## BN (zinc blende): determination of the share of B replaced by Al that yields a specified Debye temperature

At which share of B replaced by Al does BN (zinc blende) attain a Debye temperature of 1411.84 K, within 50.00 K? The question was addressed by a series of PBE calculations in VASP 6.6.1. The runs are restricted to the settings 0, 25, 50, 75 and 100 %.

An initial calculation at 50 % resulted in 1192.32 K. Being below the target, this value calls for a second run to show which way to go. At 0 %, 1890.39 K was obtained. Joining the last two results by a straight line puts the target at roughly 34 %. At 25 %, the nearest available setting, the result was 1436.05 K. The required value of 1411.84 K is reproduced within the tolerance. No further settings were tried.